We screen 11 crystals of space group R3m for a formation energy of -1.2760 eV/atom, with a tolerance of 0.0400 eV/atom. Each calculation uses PBEsol in Quantum ESPRESSO and treats a single candidate.

The following table lists the volume per atom of every candidate from earlier calculations.

```
candidate    volume per atom (Å³)
TiNbC                      13.322
Zr3VC2N2                   11.337
Al4Sb3P                    26.803
KTiPBr                     23.353
Zn3Cd3SnSe7                26.372
Ti2AlC                     13.617
HfNbC                      14.817
Zn3Cd3HgSe7                25.611
MgZnSe2                    24.158
Ba3Mn2RhO9                 12.909
B4Sb2AsP                   15.188
```

Previous results on crystals of space group R3m indicate that the formation energy is mostly higher where the volume per atom is larger. The search relies on this trend. Ti2AlC is calculated first. The result is -0.7527 eV/atom. This exceeds the target. The next candidate has a smaller volume per atom. We choose Zr3VC2N2, with 11.337 Å³, which yields -1.2580 eV/atom. The search is complete after two runs, as this crystal meets the target within the tolerance.